Using PBE+D3(BJ) in Quantum ESPRESSO, runs at several settings of number of layers are made until the band gap of GaSe (P6_3/mmc) lies within 0.1 eV of 2.1 eV. Results can be obtained for 1, 2, 3 and 4 layers, and for no other settings.

A first calculation at 2 layers yields 1.5 eV. That is too low, and one run alone does not show which way to go, so a second run is made at 1 layer. It gives 2.1 eV. This is within the tolerance, so the search ends here.